The formation energy is to be -0.132 eV/atom, within 0.020 eV/atom, for one of 10 crystals that contain phosphorus. Candidates are calculated singly with PBE, using VASP. The following table lists the volume per atom for each candidate, taken from earlier calculations.

| candidate | volume per atom (Å³) |
|---|---|
| DyMn2PC (Cmcm) | 13.0 |
| Y2Ni3PCl (R3m) | 17.6 |
| Al2In2As3P (P1) | 25.6 |
| Al2In2SbAs2P (Pmm2) | 27.1 |
| AlB2PN2 (P3m1) | 9.7 |
| V2Fe21P6 (Fm-3m) | 11.6 |
| AlIn4P2N3 (R3m) | 18.6 |
| In5As2P2N (R3m) | 25.5 |
| GaIn2Sb2P (Imm2) | 30.7 |
| CuSiP2 (I-42d) | 18.1 |

Earlier results suggest that, for crystals that contain phosphorus, a larger volume per atom usually comes with a higher formation energy, so we choose accordingly. The first candidate is V2Fe21P6. Its formation energy comes out at -0.313 eV/atom. Since the value falls short of the target, we choose a larger volume per atom: Y2Ni3PCl (17.6 Å³), which gives -0.621 eV/atom. Y2Ni3PCl does not follow the rule of thumb: its result lies further from the target. Other factors besides the volume per atom matter, and we continue. Since the value falls short of the target, we choose a larger volume per atom: Al2In2SbAs2P (27.1 Å³), which gives -0.286 eV/atom. The result is too low, so a crystal with a larger volume per atom comes next: GaIn2Sb2P, with a volume per atom of 30.7 Å³. It gives -0.130 eV/atom. We have found the crystal matching -0.132 eV/atom, after four runs.